For WMoSe4 (P-6m2), I need the strain along [0001] under uniaxial stress that brings the density to 8.38 g/cm³, within 0.01 g/cm³. The runs use PBE+D3(BJ) in VASP. Runs are possible at -2.25, -1.5, -0.75 and 0 % only.

The first run, at 0 %, gives 8.32 g/cm³. The value so far is too low. Since stretching a crystal usually lowers its density, I moved to -1.5 %, which gave 8.43 g/cm³.

A linear estimate gives about -0.82 %. I take -0.75 %, the nearest setting, and get 8.38 g/cm³. That meets the target of 8.38 g/cm³, and I end the search.